In this section I try to find which of 10 crystals of space group Pm has a minimum direct gap of 3.1 eV to within 0.1 eV, calculating the minimum direct gap of one candidate after another with PBEsol0 in VASP. The crystal structures used here had already been relaxed with PBE before these calculations were carried out. For each candidate, the mean atomic mass is already known, as shown in the table below.

```
candidate	mean atomic mass (u)
ScAl7N8	22
Al7InN8	26
GeSn2N4	52
Al7GaN8	23
Si2GeN4	26
Hf2GeN4	69
Al7BN8	19
Al2BAsN4	24
AlGa2BAs4	60
TaSbO5	55
```

Previous results for crystals of space group Pm reveal a tendency for a higher mean atomic mass to accompany a smaller minimum direct gap, and the candidates were chosen with this in mind. I started with Al7GaN8, and its minimum direct gap comes out as 5.7 eV. As this is too high, a crystal with a higher mean atomic mass was needed, so TaSbO5 (mean atomic mass of 55 u) came next and gave 4.0 eV. The value is above the target, so the search moves to a candidate with a higher mean atomic mass. This is Hf2GeN4, whose mean atomic mass is 69 u, and it gives 3.1 eV. This value is sufficiently close to the target, so this crystal is the one the search was aiming for.